Which pressure gives NiRuSi4 (R-3m) the volume per atom we want?

For NiRuSi4 (R-3m), the aim is a volume per atom of 14.09 Å³, within 0.04 Å³. The question is what pressure gets there, and PET-OMat-S calculations in UPET answer it. Not every setting is open to calculation. Runs can be carried out at 0, 2.5, 5 and 10 GPa only.

A first calculation is made at 0 GPa. It returns 14.34 Å³. The result so far is too high, and physics points the way: pressure lowers the volume per atom. Moving accordingly to 2.5 GPa gives 14.11 Å³. That is within the tolerance, so the search ends after two runs.